Selecting from films with (110) faces by density of states near the Fermi level

Among 12 films with (110) faces, one with a density of states near the Fermi level of 0.9 states/eV per atom, within 0.1 states/eV per atom, is sought. The density of states near the Fermi level is obtained with r2SCAN in the unnamed plane-wave code, one candidate per run.

The table lists the mean nearest-neighbour distance of each candidate, taken from earlier calculations.

```
candidate,crystal structure,film,mean nearest-neighbour distance (Å)
Hf4CuAu(110),–,"9 Å, Cu at the surface",2.76
Hf3TiC2N2(110),P4mm,6.8 Å,2.17
Al2RhRu(110),P4/mmm,8.4 Å,2.55
Th(110),fcc,5.3 Å,3.44
Mo(110),bcc,4.5 Å,2.55
PdPt2(110),I4/mmm,9.8 Å,2.74
Ta5RuW4(110),P4/mmm,4.5 Å,2.62
TiAl(110),P4/mmm,12.0 Å,2.79
AlCo(110),CsCl type,10.0 Å,2.41
LiAg(110),CsCl type,6.7 Å,2.66
Pt(110),fcc,4.2 Å,2.64
NbC(110),rock salt,7.9 Å,2.15
```

To steer the search, the trend from earlier results for films with (110) faces is used. Where the mean nearest-neighbour distance is larger, the density of states near the Fermi level is mostly higher as well.

The search starts with LiAg(110), which gives 0.3 states/eV per atom.

Since the value is below the target, a crystal with a larger mean nearest-neighbour distance is chosen next. This is TiAl(110) (2.79 Å), which gives 0.9 states/eV per atom.

This is within the tolerance. The search ends after two runs with this crystal.